Using Quantum ESPRESSO 7.5 at the PBE level, we search for the biaxial strain in the (0001) plane that brings the volume per atom of YBe2N2Cl (P-6m2) to 11.53 Å³ within 0.04 Å³. We considered exclusively the values -1.6, -0.8, 0, +0.8 and +1.6 %.

A first calculation at 0 % returns 11.88 Å³. Because stretching a crystal usually gives it more volume, a result that is too high points to -0.8 % as the next setting. This run gives 11.70 Å³. The linear estimate from the last two runs is about -1.56 %. At -1.6 %, nearest to it, the result is 11.52 Å³. Agreement with the target of 11.53 Å³ is within the tolerance, which concludes the search after three runs.